# Si2GeC5 (Cm): matching a target mean nearest-neighbour distance through the strain along [100] under uniaxial stress

The task was to find the strain along [100] under uniaxial stress that brought the mean nearest-neighbour distance of Si2GeC5 (Cm) to 1.747 Å, within 0.001 Å. Each run was a MACE-MPA-0 calculation done in MACE 0.3.16. We restricted ourselves to -2, -1, 0, +1 and +2 %, because no calculations could be carried out at any other setting.

Our first run was at 0 %. It gave 1.755 Å.

We were too high at this stage. Since stretching a crystal usually moves its atoms apart, we moved to -1 %, on the side that should correct this. That run gave 1.751 Å.

From the last two points, a straight line gave about -2.0 % for the target. The nearest available setting was -2 %. It gave 1.747 Å.

The value lay within the tolerance, and the search was complete after three runs.

To review the procedure, the table below shows every run in the order in which it was performed.

| strain (%) | mean nearest-neighbour distance (Å) |
|---|---|
| 0 | 1.755 |
| -1 | 1.751 |
| -2 | 1.747 |